### Setting the effective hole mass of MgF2 (rutile) through the choice of pressure

Which pressure gives MgF2 (rutile) an effective hole mass of 2.873 mₑ, within 0.009 mₑ? Runs with PBEsol in Quantum ESPRESSO settle it. The available settings are 0, 2, 4 and 6 GPa, and no others.

At 0 GPa, the first result is 2.953 mₑ. Since the first run, at an extreme setting, came out too high, the search can only move in one direction. 2 GPa is next and yields 2.896 mₑ. The value moved toward the target without reaching it. Going further, to 6 GPa, gives 2.805 mₑ. The target falls between the values at 2 GPa and 6 GPa. The run at 4 GPa, between the two, gives 2.849 mₑ. No setting reaches the target 2.873 mₑ within the tolerance. The target lies between the results for the neighbouring settings 2 GPa and 4 GPa, and the closer one is 2 GPa with 2.896 mₑ. Linear interpolation puts the target at about 3.0 GPa.